Worked example: searching crystals that contain aluminium for a target elastic constant C33

We are looking for an elastic constant C33 of 274 GPa, within 7 GPa, among 10 crystals that contain aluminium. The elastic constant C33 is calculated for one crystal at a time, with SevenNet-0 in SevenNet 0.13.0. For each candidate, the formation energy is known from earlier calculations and is shown in the table.

| candidate | structure | formation energy (eV/atom) |
|---|---|---|
| AlBSbN | P3m1 | -0.250 |
| AlPd | R-3m | -0.780 |
| Al4CoAgRu2 | R-3m | -0.513 |
| MnAl2Ru | P4/mmm | -0.522 |
| Al2CuPSe2 | I-4m2 | -0.638 |
| MnZnAl9W | P-6m2 | -0.127 |
| Al5As3P2 | R3m | -0.553 |
| Al5Ni3CuRh | P4mm | -0.674 |
| AlIn2As2P | I-4m2 | -0.318 |
| ScAlInBiO6 | R3 | -2.217 |

Among crystals that contain aluminium, a higher formation energy has mostly gone with a lower elastic constant C33 in earlier results, which tells us where to look. We start with AlPd, which gives 289 GPa. That's above the target. Next is Al5As3P2, whose formation energy is higher at -0.553 eV/atom, and it gives 134 GPa. The last two results define a straight line that meets the target at a formation energy of around -0.758 eV/atom. The nearest remaining crystal is Al5Ni3CuRh (-0.674 eV/atom), which gives 181 GPa. At this point the exercise has a clear outcome. Following the rule, the wanted crystal should have a formation energy from -0.780 eV/atom to -0.674 eV/atom, but no untried candidate lies in that interval. Of the crystals we did compute, AlPd came nearest, with 289 GPa. In all, the search took three runs.